### The maximum zone-centre phonon frequency without LO shift across crystals that contain barium and how to hit a target

Using SIESTA with WC, we calculate the maximum zone-centre phonon frequency without LO shift of 15 crystals that contain barium one at a time until one comes within 40 cm⁻¹ of 662 cm⁻¹. The table below summarizes what earlier calculations give for the volume per atom of each candidate.

```
candidate	volume per atom (Å³)
BaTi2SnO6 (Amm2)	12.838
BaMoSe4 (I4_1/a)	30.523
BaSrF4 (P4/mmm)	17.778
BaCa2PbO (P4/mmm)	25.953
Ba2CaB2O6 (R-3m)	13.517
BaCuSeF (P4/nmm)	19.579
BaAu2Se2 (I4/mmm)	24.051
BaMoO3 (cubic perovskite)	13.045
BaHg2As2 (I4/mmm)	24.988
Ba2ZnB2O6 (R-3m)	12.300
BaLi2O2 (I4_1/amd)	15.757
Ba2TiSiO6 (Fm-3m)	11.667
BaCa2PbSe (P4/mmm)	36.577
BaCa2PbS (P4/mmm)	33.762
BaSi2 (CdI2 type)	24.931
```

Looking at earlier results for crystals that contain barium, a larger volume per atom usually comes with a lower maximum zone-centre phonon frequency without LO shift. The search makes use of this.

First up is Ba2CaB2O6, which gives 1216 cm⁻¹.

With the result above the target, we try BaHg2As2, whose volume per atom of 24.988 Å³ is larger. Its result is 158 cm⁻¹.

A linear estimate from the last two results points to a volume per atom near 19.524 Å³. The nearest remaining candidate is BaCuSeF, at 19.579 Å³, which yields 287 cm⁻¹.

With the result below the target, we try BaLi2O2, whose volume per atom of 15.757 Å³ is smaller. Its result is 740 cm⁻¹.

From a linear estimate based on the last two results, the target lies at a volume per atom of about 16.415 Å³. Among those left, BaSrF4 is nearest (17.778 Å³) and gives 346 cm⁻¹.

The search ended without a match. Going by the results so far and the rule that guided the search, the wanted crystal should have a volume per atom between 15.757 Å³ and 17.778 Å³, but none of the untried candidates falls in that range. The closest result was that of BaLi2O2, at 740 cm⁻¹.